This section searches 12 crystals with the rock-salt structure for a bulk modulus of 287.0 GPa, with a tolerance of 9.0 GPa. The calculations use revTPSS in VASP and proceed candidate by candidate. Previous calculations supply the mean nearest-neighbour distance for all candidates. They are listed below.

```
candidate  mean nearest-neighbour distance (Å)
PbSe                                     3.072
InN                                      2.338
ZrN                                      2.291
YSb                                      3.082
ScSb                                     2.920
PbS                                      2.973
ScBi                                     2.987
HfN                                      2.255
PbTe                                     3.245
InAs                                     2.832
ScN                                      2.257
RbF                                      2.845
```

Among crystals with the rock-salt structure, a larger mean nearest-neighbour distance has in earlier results mostly gone together with a lower bulk modulus. The search draws on this tendency.

1. The first candidate is ZrN. Its bulk modulus comes out as 260.6 GPa.
2. This is too low, so a crystal with a smaller mean nearest-neighbour distance comes next. It is HfN, with a mean nearest-neighbour distance of 2.255 Å, and it gives 284.6 GPa.

HfN meets the target of 287.0 GPa with 284.6 GPa, after two runs.